Among 10 crystals that contain zinc, a crystal with a band gap of 1.082 eV is sought, within a tolerance of 0.100 eV. Each candidate is calculated in turn, with revPBE in Quantum ESPRESSO 7.5. All calculations start from geometries relaxed with PBE.

The mean atomic mass is already known for every candidate and is listed below.

```
candidate,structure,mean atomic mass (u)
Zn2In2O5,P6_3/mmc,48.9
ZnHgTeS,P-4m2,106.4
ZnSiN2,P3m1,30.4
ZnCdO2,P4/mmm,52.4
LiNbZnO4,P4_322,32.7
MgZn2S3,P3m1,41.9
Zn2Al2O5,P6_3/mmc,29.4
MgZn2Te3,P3m1,89.6
Zn3TeSeS,Cm,72.5
MgZn2O3,P3m1,33.8
```

The choice is guided by a trend seen in earlier results for crystals that contain zinc: where the mean atomic mass is higher, the band gap is mostly smaller.

For MgZn2O3, the first candidate, the calculation gave 1.467 eV.

The value lies above the target. The next calculation was for MgZn2S3, which has a higher mean atomic mass (41.9 u), and the result was 2.394 eV.

Against expectation, MgZn2S3 gave a result further from the target. The mean atomic mass does not account for everything, and the search goes on. As the value is too high, the search moved to a higher mean atomic mass, choosing Zn3TeSeS (72.5 u). The calculation gave 1.083 eV.

The result matches the target of 1.082 eV, so this is the crystal that was looked for. The search took three runs.